Determination of the biaxial strain in the (001) plane that yields a target density in TaAlPb2O6 (P4/mmm)

For TaAlPb2O6 (P4/mmm), the biaxial strain in the (001) plane is sought at which the density comes to 9.605 g/cm³, with a tolerance of 0.010 g/cm³. The runs are PBE calculations performed in VASP 6.6.1. The set of settings at which runs are possible is limited to -1, -0.5, 0, +0.5 and +1 %.

A first calculation at 0 % gives 9.492 g/cm³.

The current value is too low. It is known that stretching a crystal usually lowers its density. The search therefore moves to -1 %, which yields 9.601 g/cm³.

This meets the target: at -1 % the value is 9.601 g/cm³, after two runs in total.